In this part we want to find which of 16 crystals of four elements has a maximum atomic spin moment of 2.066 μB, within 0.100 μB. The maximum atomic spin moment is calculated for one candidate at a time with revPBE in GPAW 26.7.0. All crystal structures come from an earlier relaxation with PBE.

From earlier calculations we already know the density of states near the Fermi level for every candidate. These values are shown here:

\begin{tabular}{lrr}
\hline
candidate & structure & DOS within 0.2 eV of the Fermi level (states/eV per atom) \\
\hline
Ba2TaFeO6 & P4/mmm & 0.229 \\
Ba2ZrFeO6 & Fm-3m & 0.252 \\
ZrFePb2O6 & Fm-3m & 0.376 \\
MnCo2RuPb2 & P-3m1 & 0.552 \\
Co2Ni2PtSi3 & Pm & 0.672 \\
Mn2NiAuSb2 & R3m & 0.226 \\
Li4FeCuO4 & P2/m & 0.416 \\
Mn2NiAuAs2 & R3m & 0.236 \\
CaNiSO & Pmmm & 0.544 \\
Ba2TaMnO6 & P4/mmm & 0.074 \\
Sr2HfFeO6 & Fm-3m & 0.381 \\
TiSiSnC & Pmm2 & 0.599 \\
Ba2TaRuO6 & P4/mmm & 0.290 \\
CoNiPdRu & Pmmm & 1.239 \\
NbMn2AlS6 & R3 & 0.312 \\
Mn2NiAuBi2 & R3m & 0.226 \\
\hline
\end{tabular}

For crystals of four elements, a higher density of states near the Fermi level usually goes along with a smaller maximum atomic spin moment, based on earlier results. This helped us choose the next candidate. We started with Mn2NiAuAs2, which gives 3.955 μB. Since this is too high, the next candidate should have a higher density of states near the Fermi level. We chose TiSiSnC (0.599 states/eV per atom) and got 0.701 μB. From a straight line through the last two results, the target lies at a density of states near the Fermi level of about 0.447 states/eV per atom. The nearest candidate left is Li4FeCuO4, with 0.416 states/eV per atom, giving 2.076 μB. This matches 2.066 μB within the tolerance, so the search is over.